For Ti2CN (P3m1), runs with PBE in GPAW were used to locate the strain along [0001] under uniaxial stress that gives a mean nearest-neighbour distance of 2.138 Å ± 0.001 Å. Calculations are available only at the following settings: -2.4, -1.2, 0, +1.2 and +2.4 %.

The run at 0 %, the first of the series, gives 2.133 Å. As stretching a crystal usually moves its atoms apart, and the value obtained so far was too low, the search continued with +2.4 %. The result was 2.143 Å.

A linear estimate from the last two results places the target near +1.2 %. The closest setting, +1.2 %, gives 2.138 Å. The search therefore ends, having required three runs in total.

For reference, every run described above is collected in the table below, in chronological order.

\begin{tabular}{lr}
\hline
strain (\%) & mean nearest-neighbour distance (Å) \\
\hline
0 & 2.133 \\
2.4 & 2.143 \\
1.2 & 2.138 \\
\hline
\end{tabular}